Among 10 crystals of space group Cm that contain nitrogen, I looked for one with a Debye temperature of 937 K (within 10 K), calculating candidates one by one with PET-OMat-S+D3(BJ) in UPET. From earlier calculations, the volume per atom is already available for all candidates:

| candidate | volume per atom (Å³) |
|---|---|
| ScAl2Ga2InN6 | 12.182 |
| B2PN | 9.504 |
| LaSc5GaN7 | 12.101 |
| Al2GaIn2N5 | 12.529 |
| Al3GaIn2N6 | 12.212 |
| Sc2AlIn2N5 | 11.235 |
| Sc2Al2GaInN6 | 12.638 |
| Sc5AlGaN7 | 10.604 |
| TaNb2N3 | 10.826 |
| ScAlInN3 | 13.278 |

For crystals of space group Cm that contain nitrogen, previous results indicate that the volume per atom and the Debye temperature tend to move in opposite directions: where the volume per atom is larger, the Debye temperature is mostly lower. This informs the order of candidates. For the first candidate, Al2GaIn2N5, the Debye temperature comes out as 565 K. The value is too low. Moving to a smaller volume per atom, the next candidate was B2PN, with 9.504 Å³, and it gave 937 K. The target is met by B2PN, with 937 K. In total, two runs were needed.